### Searching crystals that contain gallium for a wanted band gap

Here is how I searched 10 crystals that contain gallium for a band gap of 1.427 eV, within 0.030 eV. The runs used r2SCANh in VASP, one candidate at a time. I didn't relax the structures with the method used here. They had been relaxed with HSE06 beforehand. The mean atomic mass is already known for every candidate. Here it is:

```
candidate,structure,mean atomic mass (u)
Ga3In2As5,Imm2,81.3
AlGa2Cd3Sb3Te3,Cm,104.3
ZnGaAsS,R3m,60.5
Ga3CuP2Se2,P-4m2,61.6
GaInP2,P3m1,61.6
AlGaAg2Te4,Pc,102.9
GaInS2,R3m,62.2
GaAgO2,R-3m,52.4
AlGaCu2Te4,Pc,91.8
Ga3CuP2Te2,P-4m2,73.7
```

Earlier results for crystals that contain gallium show that those with a higher mean atomic mass mostly have a smaller band gap. I used that to pick the next candidate.

1. I started with Ga3CuP2Te2, which gave 1.126 eV.
2. The result was below the target. So I went to a lower mean atomic mass and chose ZnGaAsS (60.5 u). That gave 1.940 eV.
3. The value was too high, so the next candidate needed a higher mean atomic mass. GaInS2 has 62.2 u. Its result was 1.304 eV.
4. Too low. Next was Ga3CuP2Se2, with a lower mean atomic mass of 61.6 u. The result was 1.447 eV.

That matches 1.427 eV within the tolerance. This is the one. It took four runs.